**Which of the crystals that contain gallium has the wanted band gap**

We search 11 crystals that contain gallium for one whose band gap equals 1.917 eV within 0.100 eV. Each candidate in turn gets a calculation with LAK in VASP. A relaxation with r2SCAN precedes these calculations and supplies the structures.

The table below lists the mean atomic mass of each candidate, which is already known:

| candidate | structure | mean atomic mass (u) |
|---|---|---|
| BaGa2H2 | P-3m1 | 55.76 |
| GaInO3 | R32 | 46.51 |
| AlGaIn2S6 | P-6m2 | 51.87 |
| Al2GaIn2P5 | R3m | 50.82 |
| Y2AlGaN4 | P3m1 | 41.32 |
| Be2AlGaIr4 | R-3m | 110.45 |
| Ga8As5P3 | P2 | 64.08 |
| Nb6AlGa | Pm-3 | 81.77 |
| Ti2GaPt2Sb | I-42d | 112.90 |
| Al7GaP8 | Pm | 31.65 |
| ScAl2Ga3N6 | P-4m2 | 32.68 |

To choose among the candidates, the search uses what earlier results show for crystals that contain gallium, namely that a higher mean atomic mass mostly comes with a smaller band gap.

The search starts with AlGaIn2S6, whose band gap comes out as 1.169 eV. The result lies below the target. We therefore turn to ScAl2Ga3N6, whose mean atomic mass of 32.68 u is lower, and obtain 3.180 eV. A linear estimate from the last two results points to a mean atomic mass near 44.73 u. The closest remaining candidate is GaInO3 (46.51 u), which yields 2.633 eV. Since the value is too high, we choose Al2GaIn2P5, with a higher mean atomic mass of 50.82 u. The calculation gives 1.996 eV. So the search ends here, with the crystal it looks for.